For AlP (zinc blende), the strain along [001] under uniaxial stress is varied until the minimum direct gap comes within 0.01 eV of 3.10 eV. All runs use LDA in GPAW. The choice of setting is limited to 0, +0.8, +1.6 and +2.4 %.

The first run, at 0 %, gives 3.22 eV. The search began at the end of the range. That first value was too high. So the remaining settings all lie on one side. Next comes +0.8 %, which gives 3.18 eV. By a straight line through the last two results, the target lies at about +2.40 %. +2.4 % is the nearest setting that can be used. It gives 3.10 eV. The search ends here, after three runs. The result is within the tolerance.